Which biaxial strain in the (100) plane gives the target density for LaLuAl2O6 (Imm2)

The target was a density of 7.296 g/cm³ for LaLuAl2O6 (Imm2), with a tolerance of 0.010 g/cm³, and the setting to find was the biaxial strain in the (100) plane. All runs used MACE-MPA-0 in MACE 0.3.16. Only the settings -1.5, -1, -0.5 and 0 % were available for runs, so I could not check anything in between.

The starting point was 0 %, and the run there gave 7.211 g/cm³. The result so far was too low, and stretching a crystal usually lowers its density. That pointed to -0.5 % as the next setting, which gave 7.263 g/cm³. From a linear estimate based on the last two runs, the target lay at about -0.82 %. I used -1 %, the nearest setting available, and got 7.315 g/cm³. I stopped once it was clear that no setting would work. -1 % and -0.5 % are neighbours, and their results enclosed 7.296 g/cm³, but neither came within the tolerance. A straight line through the two results crosses the target at about -0.82 %. The closest actual result was 7.315 g/cm³, for -1 %.